### A search over crystals that contain germanium for a target effective hole mass

The search runs over 9 crystals that contain germanium. The target effective hole mass is 1.56 mₑ, within 0.05 mₑ. One candidate at a time gets a WC calculation in SIESTA 5.4.2. Before these calculations, the crystal structures had been relaxed. The method for that was r2SCAN.

We start from what earlier calculations give us. That is the minimum direct gap of every candidate, listed below.

| candidate | minimum direct gap (eV) |
|---|---|
| Ge3Sn9O16 (C222) | 1.42 |
| SiGeSn2O8 (Cmmm) | 1.31 |
| Si4GeSnN8 (Pm) | 2.99 |
| Si5GeN8 (Cc) | 4.34 |
| Li8GeSnO8 (Amm2) | 3.28 |
| Na2GeO3 (Cmc2_1) | 3.43 |
| HfSi4GeN8 (Pm) | 2.88 |
| Sr2Ge (Pnma) | 0.39 |
| NbRhGe (half-Heusler) | 1.00 |

Earlier results for crystals that contain germanium show a trend. Those with a larger minimum direct gap mostly have a larger effective hole mass. We use this to guide the choice.

Take Si4GeSnN8 first. It gives 1.27 mₑ. The value is below the target. Next comes a crystal with a larger minimum direct gap: Na2GeO3, at 3.43 eV. Its result is 3.27 mₑ. The result is too high, so the next minimum direct gap should be smaller. Li8GeSnO8 has 3.28 eV. It gives 1.56 mₑ. This is close enough to 1.56 mₑ. So this crystal is the one we wanted.